### Finding the thickness of a film with (11-20) faces that gives TiMoN2 (P-6m2) a chosen work function

Which thickness of a film with (11-20) faces gives TiMoN2 (P-6m2) a work function of 3.91 eV? A deviation of up to 0.01 eV is accepted. The work function is calculated with PBEsol in VASP 6.6.1. Calculations can be done for 4.3, 5.7, 7.1 and 8.5 Å and for no other setting.

Start at 8.5 Å. This gives 4.09 eV.

The value from the first run is too high. That run used an extreme setting, so every remaining setting lies on one side. We try 7.1 Å next and get 4.08 eV.

The last step went the right way, but not far enough. We go further, to 5.7 Å, and get 4.04 eV.

The step helped but fell short. Continuing to 4.3 Å gives 3.91 eV.

Close enough to the target of 3.91 eV. The search ends after four runs.